# A screen of crystals that contain molybdenum for a chosen formation energy

Among 13 crystals that contain molybdenum, we looked for one with a formation energy of −0.846 eV/atom, within 0.050 eV/atom. The formation energy was calculated with rVV10 in the unnamed code, candidate by candidate.

Earlier calculations gave the volume per atom of each candidate. The table lists them.

| candidate | volume per atom (Å³) |
|---|---|
| TiTaMo2Se8 (Pmm2) | 22.0 |
| TiMo3Se3S5 (P3m1) | 19.6 |
| Mo3GeSnC3 (P3m1) | 16.9 |
| Mo4Te5Se3 (Pm) | 24.8 |
| NbWMo2Se8 (P-6m2) | 21.7 |
| VMo3Te4S4 (Pm) | 22.2 |
| MoTeO6 (Pm) | 12.5 |
| MoTeO6 (P2_1/m) | 12.8 |
| In8MoSe6S (P3m1) | 29.4 |
| TiReMo2Te8 (Pmm2) | 26.8 |
| ReMo3S8 (Imm2) | 18.5 |
| MoSeS (R3m) | 19.8 |
| WMo3Te6Se2 (Imm2) | 25.4 |

Among crystals that contain molybdenum, a larger volume per atom had mostly gone with a higher formation energy in earlier results. We used this to choose.

First came TiReMo2Te8. Its formation energy was −0.148 eV/atom. Above the target. A crystal with a smaller volume per atom was needed. We took TiMo3Se3S5 (19.6 Å³), which gave −0.753 eV/atom. We drew a straight line through the last two results. It reached the target at a volume per atom of about 18.5 Å³. The closest remaining candidate was ReMo3S8 (18.5 Å³). It gave −0.821 eV/atom. This was the one. It met the target of −0.846 eV/atom, and the search ended after three runs.